Of 10 crystals of space group R3m that contain arsenic, which reaches a heat capacity at 300 K of 22.5 J/(K·mol of atoms), within 0.1 J/(K·mol of atoms)? Calculations with PET-OMAD-S in UPET answer this, one candidate at a time. The candidates and their known mean atomic mass are as follows.

```json
[
  {"candidate": "AlBAs2", "mean atomic mass (u)": 47},
  {"candidate": "GaAl3As4", "mean atomic mass (u)": 56},
  {"candidate": "Al3InAs4", "mean atomic mass (u)": 62},
  {"candidate": "In2SbAs", "mean atomic mass (u)": 107},
  {"candidate": "Ga4SbAs2P", "mean atomic mass (u)": 73},
  {"candidate": "In4AsP3", "mean atomic mass (u)": 78},
  {"candidate": "Al2SbAs", "mean atomic mass (u)": 63},
  {"candidate": "Al4SbAs2P", "mean atomic mass (u)": 51},
  {"candidate": "In4SbAs2P", "mean atomic mass (u)": 95},
  {"candidate": "Ga3AlAs4", "mean atomic mass (u)": 67}
]
```

Within crystals of space group R3m that contain arsenic, earlier results show mean atomic mass and heat capacity at 300 K mostly rising together, a higher mean atomic mass with a higher heat capacity at 300 K. This guides the search.

The search starts with In4AsP3, which gives 23.0 J/(K·mol of atoms). Too high. Next is a crystal with a lower mean atomic mass: Ga3AlAs4, at 67 u. It gives 23.1 J/(K·mol of atoms). Against the rule of thumb, Ga3AlAs4 moved the result away from the target. The mean atomic mass does not decide alone. To bring the result down, a candidate with a lower mean atomic mass is needed. The next calculation is for GaAl3As4, with a mean atomic mass of 56 u, and gives 22.5 J/(K·mol of atoms). That is close enough to the target, and this crystal is the one looked for.